For Si2C3 (R3m), the biaxial strain in the (0001) plane that brings the band gap to 0.445 eV within 0.010 eV was sought through calculations with PBEsol in the unnamed plane-wave code. Calculations can be performed only at the following settings: 0, +0.5, +1 and +1.5 %.

The search was begun at 0 %, where 0.199 eV was obtained.

With the first run placed at the end of the range and its value found to be too low, the settings on one side were excluded. The calculation at +1 % followed and gave 0.366 eV.

A straight line through the last two runs reaches the target at about +1.47 %. The nearest available setting, +1.5 %, gave 0.441 eV.

This lies within the tolerance, and the search was ended after three runs.

All runs are summarized below in chronological order.

| strain (%) | band gap (eV) |
|---|---|
| 0 | 0.199 |
| 1 | 0.366 |
| 1.5 | 0.441 |